The task is to find, among 14 crystals of two elements, a crystal whose minimum optical phonon frequency is 109.5 cm⁻¹ to within 5.0 cm⁻¹. Each candidate is calculated in turn with MACE-MPA-0, using MACE.

Before starting, we gather the bulk modulus of each candidate from earlier calculations in the following table.

```json
[
  {"candidate": "HfO2 (I4_1/amd)", "bulk modulus (GPa)": 165},
  {"candidate": "FeCu (P4/mmm)", "bulk modulus (GPa)": 149},
  {"candidate": "AlW2 (Fmmm)", "bulk modulus (GPa)": 235},
  {"candidate": "Ni3Cu4 (I4/mmm)", "bulk modulus (GPa)": 155},
  {"candidate": "Sn5C3 (P-43m)", "bulk modulus (GPa)": 103},
  {"candidate": "Al3Co (P-3m1)", "bulk modulus (GPa)": 99},
  {"candidate": "ThNi2 (P6/mmm)", "bulk modulus (GPa)": 109},
  {"candidate": "In3Te4 (Fd-3m)", "bulk modulus (GPa)": 39},
  {"candidate": "Ta6C5 (C2/m)", "bulk modulus (GPa)": 300},
  {"candidate": "In2S3 (R-3c)", "bulk modulus (GPa)": 77},
  {"candidate": "NiF2 (rutile)", "bulk modulus (GPa)": 101},
  {"candidate": "Co4Ir (I4/mmm)", "bulk modulus (GPa)": 224},
  {"candidate": "Co2Cu (CdI2 type)", "bulk modulus (GPa)": 176},
  {"candidate": "Co3Ni (P4/mmm)", "bulk modulus (GPa)": 213}
]
```

Among crystals of two elements, earlier results show that the minimum optical phonon frequency is mostly higher when the bulk modulus is higher, which gives us a sensible order in which to test the candidates.

1. We begin the search with HfO2, obtaining a minimum optical phonon frequency of 98.4 cm⁻¹.
2. Since we are below the target, the next candidate should have a higher bulk modulus. We choose Co2Cu, whose bulk modulus is 176 GPa, and get 106.2 cm⁻¹.

The search among the crystals is complete, since this one meets the target of 109.5 cm⁻¹.